We want the minimum direct gap of GeO2 (rutile) to come to 1.141 eV, give or take 0.010 eV, and we look for the pressure that does this. Each run is a PBE calculation in GPAW. Our choice is restricted to 0, 1.5, 3 and 6 GPa, because these are the only settings at which a run can be done.

At 1.5 GPa, the starting point, the result is 1.211 eV. Too high. With only one point we do not yet know which way to move, so we run at 3 GPa and get 1.285 eV. Drawing a straight line through the last two points, we expect the target at about 0.1 GPa. At 0 GPa, the nearest setting we can use, the result is 1.136 eV. That is within the tolerance, and the search ends here.